The biaxial strain in the (110) plane at which the density of CaSn3 (Cu3Au type) reaches 6.01 g/cm³, within 0.02 g/cm³, was determined from PBEsol calculations performed with CP2K 2026.2. Runs can be performed only at the settings -3, -1.5, 0, +1.5 and +3 %, and no intermediate values are accessible.

A value of 6.27 g/cm³ resulted from the initial run at -3 %.

The value obtained so far was too high. Since stretching a crystal usually lowers its density, the search moved to 0 %, which gave 6.08 g/cm³.

Linear estimation from the last two runs gives approximately +1.1 %. The calculation was therefore performed at +1.5 %, the nearest setting available, and gave 5.96 g/cm³.

No setting was found that meets the tolerance. The results for 0 % and +1.5 %, two neighbouring settings, lie on either side of 6.01 g/cm³. With 5.96 g/cm³, +1.5 % comes closest. Interpolating linearly between the two results gives an estimate of about +0.9 %.